Which pressure puts the volume per atom of AlCu3 (Fm-3m) where I want it

I am searching for the pressure that brings the volume per atom of AlCu3 (Fm-3m) to 10.87 Å³, within 0.06 Å³. Each run is a PBEsol calculation in SIESTA. For this, I am restricted to runs at 0, 5, 10, 15 and 20 GPa.

The first run, at 0 GPa, gives 12.04 Å³.
So far the result is too high. I know that pressure lowers the volume per atom, so the next setting to try was 10 GPa. It gave 11.39 Å³.
The linear estimate from the last two runs is about 18.0 GPa. I used 20 GPa, the closest setting, and got 10.88 Å³.
This is within tolerance, so the search ends after three runs.